For CuSbC2O6 (R-3), we look for the pressure at which the density equals 4.589 g/cm³ within a tolerance of 0.010 g/cm³. The answer is found by running PBEsol calculations in VASP at several settings. Runs can be carried out at 0, 1.5, 3 and 4.5 GPa and at no other settings.

The search begins at 1.5 GPa, where the result is 4.663 g/cm³. The value so far was too high, and since pressure raises the density, the search moved to 0 GPa, which gave 4.588 g/cm³. This meets the target of 4.589 g/cm³ within the tolerance, and the search stopped after two runs in total. By interpolation between the calculated points, the value would be exactly 4.589 g/cm³ at about 0.02 GPa.